The aim of this part of the work was to locate the share of Ge replaced by Sn for which the lattice parameter b of Si7Ge (Cmm2) equals 9.532 Å within a tolerance of 0.005 Å. The calculations were carried out with PET-MAD-S 1.6 in UPET. Since runs are possible only at 0, 33.3, 66.7 and 100 %, the answer is restricted to these values.

The first calculation, at 33.3 %, gives 9.498 Å. This value is too low, and since a single run does not show in which direction to proceed, a second calculation was performed at 100 %, giving 9.567 Å.

Drawing a straight line through the last two points suggests that the target is reached at roughly 66 %. At the nearest available setting, 66.7 %, the calculation yields 9.535 Å. This is close enough to the target of 9.532 Å to fall within the tolerance, which ended the search.